For Mo4Te3SeS4 (P3m1), the biaxial strain in the (0001) plane is varied until the calculated volume per atom equals 21.036 Å³ within 0.030 Å³. All runs use rev-vdW-DF2 in VASP. Calculations are available only at the settings -1, -0.5, 0, +0.5 and +1 %.

The initial run is made at 0 % and gives 20.786 Å³. The value so far is too low. Since stretching a crystal usually gives it more volume, the next run used +0.5 %, which gave 20.957 Å³. Since the previous step was in the right direction but too short, the search goes further, to +1 %, where the result is 21.125 Å³. Between the neighbouring settings +0.5 % and +1 %, the result passes the target of 21.036 Å³, but neither setting gives a value within the tolerance. The closest result, 20.957 Å³, belongs to +0.5 %. A linear estimate between the two puts the target at about +0.74 %.